Exercise: tuning the lattice parameter a of Ge2AsP (single layer) through the share of Ge replaced by Si

Our target is a lattice parameter a of 3.614 Å for Ge2AsP (single layer), with a tolerance of 0.006 Å. The quantity to vary is the share of Ge replaced by Si. Calculations are done with PBE in GPAW. Only the settings 0, 33.3, 66.7, 83.3 and 100 % are available for the calculations.

At 0 %, the calculation gives 3.735 Å. The first setting lies at the end of the range. Its value is too high. So the search continues on the one side that is left, with 66.7 %. This gives 3.658 Å. We are closer, but still short of the target. We push on to 100 % and get 3.617 Å. The value matches the target within the tolerance. The search is complete after three runs.